## YScAlN3 (C2/m): strain along [001] under uniaxial stress required for a given band gap

Calculations with PBE in Quantum ESPRESSO 7.5 were used to find at which strain along [001] under uniaxial stress the band gap of YScAlN3 (C2/m) came to 0.47 eV, within 0.01 eV. The runs were restricted to the following settings: -1.2, 0, +1.2 and +2.4 %.

The search began at 0 %, where the calculation gave 0.43 eV.

The result was too low, and by itself it could not show the direction to take. A run at +2.4 % followed and gave 0.52 eV.

A linear estimate from the last two runs gave about +1.1 %, and the calculation was therefore made at +1.2 %, the nearest setting, yielding 0.47 eV.

With this value inside the tolerance, the search was complete after three runs.